A volume per atom of 23.3 Å³, within 0.7 Å³, is the target. The 11 candidates are crystals of two elements, and each is calculated individually with PBE in VASP. The table below gives the known mean atomic mass for every candidate.

```
candidate           mean atomic mass (u)
AsTe2 (P4/nmm)                     110.0
HfTa (P6_3/mmc)                    179.7
SbAs2 (fluorite)                    90.5
ZnSe4 (Im-3m)                       76.3
LiH3 (Fm-3m)                         2.5
RuSi (WC type)                      64.6
Na2Pd (CdI2 type)                   50.8
Ta4H3 (I-43d)                      103.8
AlN (Cm)                            20.5
WF3 (Fm-3m)                         60.2
B2F (antifluorite)                  13.5
```

Among crystals of two elements, a higher mean atomic mass mostly goes with a larger volume per atom, as earlier results show. The search uses this to choose the next candidate.

The first candidate, SbAs2, gives 26.1 Å³. The result is above the target. The next candidate, ZnSe4, has a lower mean atomic mass of 76.3 u and gives 23.3 Å³. The result meets the target of 23.3 Å³ within the tolerance. This crystal is the one sought, and the search ends after two runs.